Screening crystals of four elements by density of states at the Fermi level

The question is which of 13 crystals of four elements has a density of states at the Fermi level of 0.49 states/eV per atom, within 0.04 states/eV per atom. The density of states at the Fermi level is calculated with LDA in GPAW 26.7.0, one candidate at a time. The crystal structures used here had been relaxed beforehand with PBEsol.

What is known beforehand is the mean atomic mass of each candidate, as given below.

| candidate | structure | mean atomic mass (u) |
|---|---|---|
| LaYPt4Si4 | P4mm | 112 |
| NbMnGaCo | F-43m | 69 |
| Hf3Co3SiGe2 | P-62m | 98 |
| InBSbN | P3m1 | 65 |
| Si5Ge2Sn2C | Imm2 | 54 |
| NbMnInCo | F-43m | 80 |
| La2MnCoPb2 | P-4m2 | 134 |
| Y2MnCoPb2 | P-4m2 | 118 |
| Ti3Co3SiGe2 | P-62m | 55 |
| Nb3Co3SiGe2 | P-62m | 70 |
| GaInSbN | P3m1 | 80 |
| InTlSbN | P3m1 | 114 |
| NiCuAg4Sn2 | P-4m2 | 99 |

The choice is guided by earlier results for crystals of four elements, in which the mean atomic mass and the density of states at the Fermi level mostly rise together.

The first candidate is NiCuAg4Sn2, with a calculated density of states at the Fermi level of 0.37 states/eV per atom.

As the result is too low, the search moves to a higher mean atomic mass and takes LaYPt4Si4 (112 u), which comes out at 0.52 states/eV per atom.

This result lies within the tolerance, and the crystal is the one sought.